Locating the share of Te replaced by Se that yields a desired volume per atom for IrTe2 (C2/m)

Using VASP with r2SCAN, we search for the share of Te replaced by Se that brings the volume per atom of IrTe2 (C2/m) to 20.14 Å³ within 0.20 Å³. Only the settings 0, 16.7, 66.7, 83.3 and 100 % are admissible for the calculations.

The first run, at 100 %, gives 19.55 Å³. The first run used a setting at one end of the available range and gave a value below the target, so only settings on one side remain. The next run, at 66.7 %, gives 21.05 Å³. The last two results, joined by a straight line, meet the target at roughly 87 %. At 83.3 %, the nearest setting, the calculation yields 20.46 Å³. Between the neighbouring settings 83.3 % and 100 %, the results enclose the target of 20.14 Å³ without either falling inside the tolerance. The best available value is 20.46 Å³, obtained with 83.3 %. Interpolating linearly, the target would be reached at about 89 %.